The density of Ga4SbAsP2 (Amm2) as a function of strain along [100] under uniaxial stress

At what strain along [100] under uniaxial stress does Ga4SbAsP2 (Amm2) attain a density of 4.63 g/cm³, to within 0.01 g/cm³? Calculations with PBE in the unnamed plane-wave code are used to answer this. Calculations are available only at the following settings: -3, -1.5, 0, +1.5 and +3 %.

The first run, at 0 %, gives 4.70 g/cm³. The result up to this point is too high. Given that stretching a crystal usually lowers its density, the setting +1.5 % is examined next. It gives 4.66 g/cm³. A linear estimate from the two latest runs gives approximately +2.6 %. The nearest available setting is +3 %, where the result is 4.63 g/cm³. This is within the tolerance around the target, and no further runs are needed. The search required three runs in total.